The band gap of 15 crystals that contain hafnium is computed candidate by candidate at the HSE06 level in the unnamed plane-wave code until a value of 5.6 eV within 0.2 eV is obtained. Prior to these calculations, all structures were relaxed with r2SCAN.

For every candidate, the mean atomic mass is already available and is listed below.

```
candidate,structure,mean atomic mass (u)
Hf3N2O3,Cmcm,76
KLaHf2O6,Amm2,63
HfZnGa2N4,I-42m,55
HfSnO4,Pnc2,60
Zr2Hf2O,P4/mmm,111
HfTi2WSi4,Pmm2,71
HfPbBi2O6,Pmm2,90
HfB2,P6/mmm,67
Hf2GeN4,P-3m1,69
Hf4BiAsP2,P-6m2,132
KLaHf2O6,P4/mmm,63
Ba2HfO4,I4/mmm,74
Zr3HfO8,C222,48
Hf2SiN4,P-3m1,63
HfGeO4,Pmn2_1,53
```

Earlier results for crystals that contain hafnium show that a higher mean atomic mass mostly goes with a smaller band gap, and this trend is used to guide the choice of candidates.

HfGeO4 is calculated first and gives 4.0 eV.

The result lies below the target, and the next candidate is therefore Zr3HfO8, whose mean atomic mass is lower at 48 u. A value of 5.6 eV is obtained.

This crystal is therefore the one sought, and the search was ended after two runs.